Calculations with PET-OMAD-S+D3(BJ) in UPET 0.3.1 are used to find the biaxial strain in the (001) plane at which the in-plane stress of ZrSi3O8 (P-4m2) comes to 1.533 GPa, within 0.300 GPa. The choice is limited to -3, -1.5, +1.5 and +3 %, since these are the only settings at which runs can be made.

The search starts at -3 %, with a result of -2.972 GPa.

It is known that more stretching needs more tensile stress. As the value obtained so far is too low, the search moves to +1.5 %, and the result there is 1.381 GPa.

This is close enough to the target to fall within the tolerance, and the search finishes with two runs.